Among 12 crystals of space group P-6m2, I looked for an effective hole mass of 0.79 mₑ to within 0.03 mₑ, calculating one candidate at a time with r2SCAN in the unnamed plane-wave code.

Before choosing, it helps to look at the minimum direct gap of the candidates, which earlier calculations have already supplied. The table below gathers them.

```json
[
  {"candidate": "Y2BeAs2Te", "minimum direct gap (eV)": 1.91},
  {"candidate": "RbPb2AsBr2", "minimum direct gap (eV)": 0.41},
  {"candidate": "GaAlN2", "minimum direct gap (eV)": 2.42},
  {"candidate": "Sc5GaN6", "minimum direct gap (eV)": 1.97},
  {"candidate": "K2ZnCdP2", "minimum direct gap (eV)": 0.58},
  {"candidate": "Sc2AlGaO6", "minimum direct gap (eV)": 4.04},
  {"candidate": "KCaLuH6", "minimum direct gap (eV)": 2.49},
  {"candidate": "Sc2AlBiO6", "minimum direct gap (eV)": 2.32},
  {"candidate": "NaBiS2", "minimum direct gap (eV)": 2.15},
  {"candidate": "AuBiS2", "minimum direct gap (eV)": 1.76},
  {"candidate": "Pb4Se3S", "minimum direct gap (eV)": 1.46},
  {"candidate": "LaScIn2O6", "minimum direct gap (eV)": 2.02}
]
```

Earlier results for crystals of space group P-6m2 show that those with a larger minimum direct gap mostly have a larger effective hole mass, and I used this to guide my choice.

I began with AuBiS2 and got 0.46 mₑ.

The value is too low, so the next candidate has a larger minimum direct gap: KCaLuH6, at 2.49 eV, giving 0.81 mₑ.

So this is the crystal the search was meant to find.